# Ta3AlC2 (P6_3/mmc) and biaxial strain in the (0001) plane: a step-by-step search for a wanted density of states near the Fermi level

Suppose we want the density of states near the Fermi level of Ta3AlC2 (P6_3/mmc) to be 0.175 states/eV per atom, within 0.006 states/eV per atom. At which biaxial strain in the (0001) plane does this happen? We find out through calculations with r2SCAN, run in GPAW. Only 0, +1.2, +2.4 and +3.6 % are available as settings for the runs, and any answer must be chosen from among them.

The first run is made at +1.2 % and gives a value of 0.205 states/eV per atom. That lies above the target, and one run alone cannot tell us the direction. A second run at +3.6 % gives 0.291 states/eV per atom. From a linear estimate based on the latest two runs, the target should be reached at about +0.4 %. We choose 0 % as the nearest setting and obtain 0.173 states/eV per atom. That result is close enough to the target, 0.175 states/eV per atom, and the search ends after three runs.